Calculations with MACE-MPA-0, carried out in MACE, are used to find the strain along [100] under uniaxial stress at which TiTaC2 (P4/mmm) has a volume per atom of 10.62 Å³, to within 0.01 Å³. At settings other than -1, 0, +1 and +2 %, no runs could be done.

The first run, at 0 %, gives 10.67 Å³.
It is known that stretching a crystal usually gives it more volume. With the current value too high, the search therefore moves to -1 %, where the result is 10.62 Å³.
Since this value satisfies the tolerance, the search terminates after two runs.